## Search for the pressure at which LiGaTe2 (I-42d) reaches a given elastic constant C13

The search looks for the pressure that brings the elastic constant C13 of LiGaTe2 (I-42d) to 28.25 GPa within 0.40 GPa, using PBEsol calculations in VASP. Only the settings 0, 0.5, 1 and 2 GPa are available for runs.

Starting at 0 GPa, the result is 25.91 GPa. The value from the first run, made at an end of the range, is too low. The settings left all lie on one side. The next run uses 1 GPa and yields 30.40 GPa. Drawing a straight line through the last two runs puts the target at about 0.52 GPa. The run at 0.5 GPa, nearest to it, gives 28.13 GPa. The result lies within the tolerance of the target, and the search stops after three runs.